We looked for a crystal with a mean nearest-neighbour distance of 1.9296 Å, give or take 0.0100 Å, among 9 crystals that contain phosphorus. Candidates were calculated one by one with PBEsol+D3 in SIESTA 5.4.2.

The candidates and their known values of mean atomic mass are listed below.

```
candidate   structure  mean atomic mass (u)
In4SbAsP2       P-4m2                    90
In4As2PN           Pm                    82
GaInSbP          Pmm2                    84
GaAlP2             Cm                    40
AlIn4SbP4          Cm                    73
Ga4As3P         P-43m                    67
Ga3SbAsP           Cm                    73
Al6PN5             Cm                    22
In6Sb2As3P       Pmm2                    99
```

Earlier results for crystals that contain phosphorus show that those with a higher mean atomic mass mostly have a larger mean nearest-neighbour distance. This helps decide which candidate to try next.

First up is In4SbAsP2. Its mean nearest-neighbour distance comes out at 2.6050 Å.

That is too high, so next comes a crystal with a lower mean atomic mass: Al6PN5, at 22 u. It gives 1.9227 Å.

The search ends with Al6PN5, at 1.9227 Å, which meets the target of 1.9296 Å.